# A crystal with a target ionisation energy among films with (110) faces that contain nitrogen

Here the goal is an ionisation energy of 5.7 eV, to within 0.1 eV, among 9 films with (110) faces that contain nitrogen. I did the calculations one by one with PBEsol in GPAW 26.7.0. I collected the band gap of the candidates from earlier calculations in this table:

| candidate | crystal structure | film | band gap (eV) |
|---|---|---|---|
| YScInN3(110) | I4mm | 7.0 Å | 0.90 |
| MgSiN2(110) | I-42d | 4.9 Å | 2.03 |
| ScN(110) | rock salt | 6.3 Å | 0.87 |
| LaVN2F2(110) | Imma | 8.0 Å | 1.51 |
| InN(110) | zinc blende | 7.1 Å | 0.65 |
| AlN(110) | zinc blende | 20.1 Å | 2.67 |
| NaNO2(110) | Imm2 | 8.9 Å | 2.47 |
| YN(110) | rock salt | 3.4 Å | 0.85 |
| Si4AsN3O2(110) | – | 9 Å, As at the surface | 0.87 |

For films with (110) faces that contain nitrogen, earlier results show that those with a larger band gap mostly have a higher ionisation energy, so I used that to guide the choice.

1. First I calculated YN(110) and got 2.7 eV.
2. That is too low. The next candidate has a larger band gap. It is AlN(110), at 2.67 eV, and it gives 5.7 eV.

That matches 5.7 eV, so this is the crystal I was after, found in two runs.